Among 12 crystals that contain hafnium, one was sought with a band gap of 3.48 eV, within 0.20 eV. The LAK calculations, run in VASP 6.6.1, took one candidate at a time. All crystal structures had been relaxed beforehand using PBEsol.

Before the search, the mean atomic mass was on hand for all candidates:

| candidate | mean atomic mass (u) |
|---|---|
| La2HfMnO6 (P4/mmm) | 60.72 |
| HfTiO4 (P2/c) | 48.39 |
| HfTi3O8 (Pm) | 37.51 |
| Hf2Ni2GeSn (P-4m2) | 110.95 |
| Hf2SiGeO8 (I-4m2) | 48.81 |
| SrHfTa2O8 (Cm) | 63.00 |
| LiHf2AlO6 (Pmm2) | 48.69 |
| HfTaSi (Ima2) | 129.17 |
| Sr2ZrHfO6 (P4/mmm) | 54.09 |
| HfIn2WO7 (Cm) | 64.00 |
| Hf4ZnAl6Ag (C2/m) | 87.43 |
| ZrHf2TiSi4 (Pmm2) | 76.05 |

For crystals that contain hafnium, earlier results suggested that a higher mean atomic mass usually meant a smaller band gap, so the search followed that lead.

First came La2HfMnO6, and its band gap turned out to be 0.00 eV. Since the value was below the target, HfTiO4 was tried next, with a lower mean atomic mass of 48.39 u. The result was 3.54 eV. That was close enough to 3.48 eV, so this crystal was the one the search had been looking for. It took two runs.